Task: find the biaxial strain in the (010) plane that gave Al4SbAsP2 (Pmm2) a minimum direct gap of 0.470 eV, to within 0.030 eV. The calculations were done with r2SCAN in VASP. Only -3, -2, -1 and 0 % were open to calculation, so the answer had to be chosen from among these values.

Starting at −1 %, we found 0.883 eV. Too high, but one run alone did not reveal which way to move. A run at −3 % followed and gave 0.481 eV. This fell within the tolerance, so the search was complete after two runs.